At which strain along [100] under uniaxial stress does the density of ThAl (Cmcm) come to 8.27 g/cm³? We accept results within 0.01 g/cm³. The calculations use AM05 in VASP. The runs are limited to 0, +1.2, +2.4 and +3.6 %.

We begin with a run at 0 %. It gives 8.30 g/cm³. The result was too high, so the setting had to change. From physics, stretching a crystal usually lowers its density. This points to +1.2 %, which gave 8.27 g/cm³. This is within the tolerance, and the search is finished.